Which of 11 crystals that contain molybdenum has a mean nearest-neighbour distance of 2.441 Å, within 0.020 Å? The mean nearest-neighbour distance is calculated for one candidate at a time. The calculations use PBEsol in GPAW. The table lists the mean atomic mass of each candidate. These values are already known.

```
candidate          mean atomic mass (u)
NbMoGe4 (P4/mmm)                  79.90
NbV4MoC6 (P-6m2)                  38.72
HfFe2MoSb2 (R3m)                 104.94
Cu2Ir2W3Mo (Pm)                  144.88
Mo2SiGe3 (Pm)                     72.98
TiMoN (I-4m2)                     52.61
TiMo2N3 (P-6m2)                   46.96
NbW2MoSi6Ge2 (Pm)                 72.53
MnMo (Cmmm)                       75.44
HfMoC (P3m1)                      95.48
MoAsP (Cm)                        67.28
```

Earlier results for crystals that contain molybdenum show a trend. Those with a higher mean atomic mass mostly have a larger mean nearest-neighbour distance. This guides the choice.

Start with NbMoGe4. The calculation gives 2.706 Å. The value is too high. The next crystal, TiMo2N3, has a lower mean atomic mass: 46.96 u. It gives 2.139 Å. Draw a straight line through the last two results. It reaches the target near a mean atomic mass of 64.50 u. The closest remaining candidate is MoAsP, with 67.28 u. Its result is 2.447 Å. That is close enough to 2.441 Å. So this crystal is the answer. It took three runs.